Goal: a band gap of 2.12 eV for ZnTe (zinc blende), within 0.01 eV, by varying the shear strain between [001] and [110]. All runs use HSE06 in VASP. All calculations use structures relaxed earlier with r2SCAN. The available settings are 0, +1.5, +3 and +4.5 %. Runs at other settings are not possible.

The first run, at +1.5 %, gives 2.18 eV. This is too high, and one run does not show which way to go, so a second run is made at +4.5 %. It gives 2.06 eV. A straight line through the last two runs reaches the target at about +3.0 %. The nearest available setting, +3 %, gives 2.13 eV. That is close enough to 2.12 eV, and no further runs are made.